## GeSb4Te7 (P-3m1): in-plane stress against biaxial strain in the (0001) plane

Which biaxial strain in the (0001) plane brings the in-plane stress of GeSb4Te7 (P-3m1) to -0.7 GPa, within 0.1 GPa? rVV10 calculations in the unnamed code give the answer. Calculations can be done at -2, -1, +1 and +2 % and at no other settings.

The first run, at -2 %, gives -1.4 GPa.

The current result is too low. This points to +1 %, because more stretching needs more tensile stress, and the run at +1 % gives 0.6 GPa.

From the last two runs, a straight line points to about -0.9 %. Running at the nearest setting, -1 %, gives -0.7 GPa.

With this result inside the tolerance, the search is complete.